### Finding a crystal with the right band gap among crystals that contain sulfur

Here there are 11 crystals that contain sulfur, and the goal is the one whose band gap comes to 0.78 eV, within 0.05 eV. Each candidate is calculated separately with PBE, using FLEUR. Before any of this, the structures had been relaxed with a different method, PBEsol.

For every candidate the mean atomic mass is already known, and here it is:

| candidate | structure | mean atomic mass (u) |
|---|---|---|
| Hg4Se3S | Cm | 133.9 |
| Pb2SeS | Fd-3m | 131.4 |
| LaS | rock salt | 85.5 |
| AgBiS2 | R-3m | 95.2 |
| PbS | NiAs type | 119.6 |
| PtS | P4_2/mmc | 113.6 |
| LaCuS2 | P2_1/c | 66.6 |
| EuPbS2 | R-3m | 105.8 |
| PbSnS2 | Imma | 97.5 |
| LaNdS2 | P4/mmm | 86.8 |
| MgSc2S4 | spinel | 34.6 |

So, going by earlier results for crystals that contain sulfur, a higher mean atomic mass mostly means a smaller band gap, and that is how the candidate is chosen. The first calculation is for LaNdS2, and the result is 0.00 eV. The value is too low. The next choice is therefore MgSc2S4, which has a lower mean atomic mass of 34.6 u, and its result is 1.55 eV. The linear estimate from the last two results is a mean atomic mass of about 60.5 u. Of those left, LaCuS2 is nearest, with 66.6 u, and it comes out at 1.26 eV. The value lies above the target. A crystal with a higher mean atomic mass should help, so LaS (85.5 u) is next, giving 0.00 eV. We were aiming for 0.78 eV, and combining everything computed so far with the rule we searched by, the wanted crystal should have a mean atomic mass between 66.6 u and 85.5 u. The trouble is that no untried candidate lies in that range. Across four runs, the closest value was 1.26 eV, for LaCuS2.